The target is a density of 4.16 g/cm³ with a tolerance of 0.20 g/cm³, among 10 crystals that contain oxygen. Calculations use BLYP in VASP, one candidate at a time. The table lists the known mean atomic mass of every candidate.

| candidate | mean atomic mass (u) |
|---|---|
| BPO4 (I-4) | 18 |
| SnO2 (fluorite) | 50 |
| Cu2O (Pn-3m) | 48 |
| LiTaO3 (R3c) | 47 |
| Sr3SnO (Pm-3m) | 80 |
| ZrO2 (fluorite) | 41 |
| TiO2 (P4_2/mnm) | 27 |
| SiO2 (Imma) | 20 |
| CuO (P4_2/mmc) | 40 |
| CO2 (I-42d) | 15 |

The choice follows a trend from earlier results for crystals that contain oxygen: where the mean atomic mass is higher, the density is mostly higher as well. We begin with SnO2. Its density comes out as 7.08 g/cm³. The value is too high. Moving to a lower mean atomic mass, we take SiO2, whose mean atomic mass is 20 u, and obtain 1.73 g/cm³. The last two results, joined by a straight line, point to a mean atomic mass of roughly 34 u. Among those left, CuO is closest at 40 u, and its result is 5.64 g/cm³. By a linear estimate, the target corresponds to a mean atomic mass of about 32 u. The next candidate is TiO2, nearest at 27 u, which gives 4.04 g/cm³. This is the crystal the search was looking for. It took four runs.